For Mg5ZnO6 (Amm2), the share of Mg replaced by Li is varied until the lattice parameter a equals 4.196 Å within 0.002 Å. All runs use PBEsol in the unnamed plane-wave code. Runs are restricted to the settings 0, 3.33, 5 and 10 %.

First, 0 % is tried, giving 4.219 Å. An extreme setting was used first and produced a result above the target. Only one side of the range is left to search. 3.33 % gave 4.203 Å. A straight line through the last two runs reaches the target at about 4.8 %. The nearest available setting, 5 %, gives 4.195 Å. This is within the tolerance of the target, and the search ends.